### Finding a crystal with a chosen defect formation energy among hafnium interstitials

This section searches 8 hafnium interstitials for one with a defect formation energy of 14.084 eV. A deviation of 0.200 eV is allowed. Each candidate is calculated separately with PBEsol in VASP.

Earlier calculations provide the maximum shift of a host atom of all candidates. These values are listed below.

| candidate | crystal structure | defect | max. shift of a host atom (Å) |
|---|---|---|---|
| HfO2 | P4_2/nmc | Hf interstitial, +3% biaxial strain in the (001) plane, cell of 25 atoms | 0.2 |
| Hf2TiNiSi8 | Pm | Hf interstitial, cell of 25 atoms | 1.2 |
| HfZn4SiO8 | I-4 | Hf interstitial, cell of 29 atoms | 1.8 |
| Zr2HfTiO8 | I-42m | Hf interstitial, cell of 25 atoms | 0.3 |
| Hf3N4 | Fd-3m | Hf interstitial, cell of 29 atoms | 0.5 |
| HfC | zinc blende | Hf interstitial, cell of 33 atoms | 0.3 |
| HfWO5 | C2/m | Hf interstitial, cell of 29 atoms | 0.8 |
| Sc4ZrHfO10 | Amm2 | Hf interstitial, cell of 33 atoms | 0.8 |

Earlier results for hafnium interstitials show a trend. Those with a larger maximum shift of a host atom mostly have a lower defect formation energy. We use this to guide the choice. For the first run, I chose the Hf interstitial in HfZn4SiO8. Its calculated defect formation energy is 1.179 eV. This result is too low. So the next candidate should have a smaller maximum shift of a host atom. I chose the Hf interstitial in Zr2HfTiO8, with a maximum shift of a host atom of 0.3 Å. It gives 2.127 eV. The last result is below the target. So I looked for a smaller maximum shift of a host atom. The Hf interstitial in HfO2 has a maximum shift of a host atom of 0.2 Å and gives 14.016 eV. The search ends with the Hf interstitial in HfO2. Its value of 14.016 eV meets the target.